The task is to find, among 9 crystals of the CsCl type that contain palladium, one whose longitudinal speed of sound equals 4.059 km/s within 0.060 km/s. Calculations with PET-OMAD-S in UPET are done one candidate at a time. Each candidate's mean nearest-neighbour distance is available from earlier calculations. These values appear in the table that follows.

| candidate | mean nearest-neighbour distance (Å) |
|---|---|
| ScPd | 2.828 |
| CaPd | 3.003 |
| PdSi | 2.621 |
| LiPd | 2.545 |
| AlPd | 2.635 |
| GaPd | 2.652 |
| BePd | 2.423 |
| InPd | 2.813 |
| LuPd | 2.940 |

We draw on earlier results for crystals of the CsCl type that contain palladium. In these, a larger mean nearest-neighbour distance usually comes with a lower longitudinal speed of sound. The search is guided accordingly.

We begin with GaPd. The result is 4.293 km/s. The result lies above the target. We therefore turn to a crystal with a larger mean nearest-neighbour distance: InPd, at 2.813 Å. Its value is 4.029 km/s. This crystal meets the requirement, and the search ends.